## Searching crystals that contain lead for a chosen formation energy

We are looking for a crystal with a formation energy of −1.73 eV/atom, within 0.06 eV/atom, among 11 crystals that contain lead. The formation energy of each candidate is calculated with PBE+U in VASP 6.6.1, one by one. Here is the known mean atomic mass for each candidate:

\begin{tabular}{lr}
\hline
candidate & mean atomic mass (u) \\
\hline
Co2PbF10 (C2) & 40 \\
NiGe2Pb2O7 (P2\_12\_12) & 61 \\
Mn4PbO8 (C2/m) & 43 \\
Eu5NiPb3 (P6\_3/mcm) & 160 \\
VPb7Bi2O12 (C2) & 96 \\
VPb2O4 (P4\_2/mbc) & 76 \\
RbCrPbO4 (Pnma) & 58 \\
Gd5SnPb3 (P6\_3/mcm) & 170 \\
Mn2PbSb3O8 (Ama2) & 58 \\
CoPbAsO5 (C2/m) & 53 \\
Gd2Pd3Pb2 (Pbam) & 150 \\
\hline
\end{tabular}

Earlier results for crystals that contain lead offer a useful guide: those with a higher mean atomic mass mostly have a higher formation energy as well. The search begins with Co2PbF10, giving −2.16 eV/atom. That is too low, so the next pick has a higher mean atomic mass: NiGe2Pb2O7, at 61 u. It gives −1.78 eV/atom. So this is the crystal we set out to find, and it took two runs to get there.